### Finding the biaxial strain in the (110) plane that gives Si (diamond) the mean nearest-neighbour distance we want

The question here is simple: which biaxial strain in the (110) plane gives Si (diamond) a mean nearest-neighbour distance of 2.3474 Å, to within 0.0010 Å? We answer it step by step with SCC-DFTB calculations in DFTB+ 25.1. Runs are possible at -1, 0, +1 and +2 %, and at no other settings in between or beyond these.

Starting at 0 %, we obtain 2.3640 Å. So far the value is too high. Since stretching a crystal usually moves its atoms apart, the next setting to try is -1 %, which gives 2.3479 Å. This is within the tolerance, so we can stop. At -1 % we have 2.3479 Å, after two runs in total.